For Sc4Ga3BN8 (Pm), runs with PBE in VASP search for the pressure that brings the density to 4.327 g/cm³, within 0.009 g/cm³. At settings other than 0, 1.5, 3 and 6 GPa, no runs can be done.

A first calculation at 0 GPa returns 4.282 g/cm³.

It is known that pressure raises the density. With the current value too low, that points to 3 GPa, and the run there gives 4.372 g/cm³.

A straight line through the last two runs reaches the target at about 1.5 GPa. The nearest available setting, 1.5 GPa, gives 4.328 g/cm³.

The target of 4.327 g/cm³ is met within the tolerance, and the search is complete after three runs.

The table gives every run in order of execution.

| pressure (GPa) | density (g/cm³) |
|---|---|
| 0 | 4.282 |
| 3 | 4.372 |
| 1.5 | 4.328 |